**Screening crystals with the Heusler structure for a wanted minimum optical phonon frequency**

The task is to find, among 14 crystals with the Heusler structure, a crystal with a minimum optical phonon frequency of 240.83 cm⁻¹, to within 4.00 cm⁻¹, calculating one candidate at a time with LDA in SIESTA. Earlier calculations provide the volume per atom for all of the candidates, collected in this table:

<table>
<tr><th>candidate</th><th>volume per atom (Å³)</th></tr>
<tr><td>NbAlRu2</td><td>14.176</td></tr>
<tr><td>TiFe2Sn</td><td>13.006</td></tr>
<tr><td>LiSc2Ir</td><td>16.203</td></tr>
<tr><td>FeOs2Sn</td><td>14.591</td></tr>
<tr><td>TiTaRu2</td><td>14.563</td></tr>
<tr><td>YInAg2</td><td>19.714</td></tr>
<tr><td>LiSc2Rh</td><td>16.445</td></tr>
<tr><td>NbAgRu2</td><td>14.911</td></tr>
<tr><td>LiAl2Pd</td><td>13.497</td></tr>
<tr><td>AlGaNi2</td><td>11.377</td></tr>
<tr><td>Sc2ZnIr</td><td>16.177</td></tr>
<tr><td>Li2CdSi</td><td>14.704</td></tr>
<tr><td>Li2CdPb</td><td>18.155</td></tr>
<tr><td>YInCu2</td><td>16.806</td></tr>
</table>

For crystals with the Heusler structure, earlier results show that the volume per atom and the minimum optical phonon frequency mostly move in opposite directions, with a larger volume per atom going along with a lower minimum optical phonon frequency, and that guides the search.

First up is LiSc2Rh, which gives 163.00 cm⁻¹.

The value is too low. The next choice is therefore TiFe2Sn, which has a smaller volume per atom of 13.006 Å³, and its result is 240.08 cm⁻¹.

So the search stops here, since this crystal is the one we were after, found after two runs.